Finding the biaxial strain in the (0001) plane that gives MgCdC2S6 (R-3) the wanted band gap

Calculations with VASP at the PBE level are employed to determine the biaxial strain in the (0001) plane at which the band gap of MgCdC2S6 (R-3) equals 0.83 eV within 0.01 eV. It should be kept in mind that the available settings are limited to -0.5, 0, +0.5 and +1 %.

The search begins at +0.5 %, where the result is 0.91 eV. Being too high, the value calls for a second run to find the direction, and at +1 % this yields 0.95 eV. A straight line through the last two runs reaches the target at about -0.50 %, and the nearest available setting, -0.5 %, gives 0.83 eV. Since this meets the target of 0.83 eV within the tolerance, the search ended here, having required three runs in all.